Which of 12 films with (100) faces that contain arsenic has a density of states near the Fermi level of 0.45 states/eV per atom, within 0.02 states/eV per atom? We calculate the density of states near the Fermi level with PBEsol in VASP, one candidate at a time. For each candidate, the mean nearest-neighbour distance is known from earlier calculations, as shown in the table.

```
candidate         crystal structure                    film  mean nearest-neighbour distance (Å)
Co2W2BAs(100)                Pmn2_1                   6.8 Å                                 2.14
BaNi2AsP(100)                  I4mm                   4.0 Å                                 2.35
Th2Co3NiAs4(100)                  –  8 Å, Ni at the surface                                 2.42
MnCoAs(100)                    Pmm2                   5.3 Å                                 2.35
CrFeAs(100)                  P4/nmm                   3.6 Å                                 2.34
In3SbAs2(100)                     –  8 Å, As at the surface                                 2.93
Ti2AlPt2As(100)              Pmn2_1                   7.7 Å                                 2.49
ThCo2As2(100)                     –  8 Å, Co at the surface                                 2.41
TaNbAsP(100)                   Imm2                   8.4 Å                                 2.48
MoAs2(100)                     C2/m                   3.9 Å                                 2.53
ZrHfAs4(100)                 Pmn2_1                   5.5 Å                                 2.68
BaAg2As2(100)                I4/mmm                   6.7 Å                                 2.73
```

We pick candidates with one trend in mind. In earlier results for films with (100) faces that contain arsenic, a larger mean nearest-neighbour distance mostly came with a lower density of states near the Fermi level.

First we calculate ThCo2As2(100) and obtain 0.73 states/eV per atom. That is too high, so the next candidate should have a larger mean nearest-neighbour distance: BaAg2As2(100), with 2.73 Å. It gives 0.45 states/eV per atom. We are within the tolerance now, so the search stops here with this crystal after two runs.